Target: a band gap of 5.45 eV for LiBr (rock salt), within 0.01 eV. Setting to vary: biaxial strain in the (001) plane. Each value is calculated with rSCAN in Quantum ESPRESSO 7.5. The crystal structures were relaxed beforehand with PBE. Only -1, 0, +1 and +2 % can be used as settings.

First run: 0 %. Result: 5.59 eV. The value is too high. We do not yet know the direction, so we try +2 %. This gives 5.45 eV. The tolerance is met, and no further run is needed.